Among 11 crystals that contain hafnium, one is to be found whose formation energy equals -0.41 eV/atom within a tolerance of 0.09 eV/atom. The candidates are calculated one after another, with PBEsol in VASP 6.6.1. The table below lists the mean nearest-neighbour distance of the candidates, taken from earlier calculations.

```
candidate,mean nearest-neighbour distance (Å)
Zr2HfSiN4 (Pmm2),2.112
HfTiTaCo9 (P4mm),2.502
HfWO4 (Cmmm),2.024
Mg2ZrHfO6 (Fm-3m),2.190
HfVSi2 (Pmmm),2.616
HfTi2NbN4 (P2/m),2.144
Hf2SiC (P4/mmm),2.482
Hf3TaSiGe (Aem2),2.681
HfW2O6 (C2),1.913
Ba2HfTiO6 (P4mm),2.138
ScHf3B8 (P6/mmm),2.035
```

Earlier results for crystals that contain hafnium show that those with a larger mean nearest-neighbour distance mostly have a higher formation energy. This is used to guide the choice of the next candidate. A first calculation is made for HfW2O6, giving -2.17 eV/atom. Since the result falls short of the target, the next candidate should have a larger mean nearest-neighbour distance. HfTiTaCo9 is chosen (2.502 Å), and -0.27 eV/atom is obtained. From a linear estimate based on the last two results, the target should be met at a mean nearest-neighbour distance near 2.459 Å. The closest candidate left is Hf2SiC, with 2.482 Å, for which -0.41 eV/atom is obtained. The value of -0.41 eV/atom for Hf2SiC is close enough to the target, so no further candidates are calculated.